## The biaxial strain in the (0001) plane at which KSrCO3F (P-6m2) reaches a target volume per atom

To find where the volume per atom of KSrCO3F (P-6m2) equals 15.62 Å³ within 0.04 Å³, we vary the biaxial strain in the (0001) plane and calculate each setting with WC in ABINIT 10.8.3. We compute this quantity only at -3, -2, -1 and 0 %.

Starting at -2 %, we obtain a value of 15.38 Å³. So far the value is too low. The known trend that stretching a crystal usually gives it more volume points toward 0 %, and the run there produces 15.90 Å³.

A linear estimate from the last two runs puts the target near -1.1 %, so we run at -1 %, the closest available setting, and obtain 15.64 Å³. This result lies within the tolerance, and the search ends.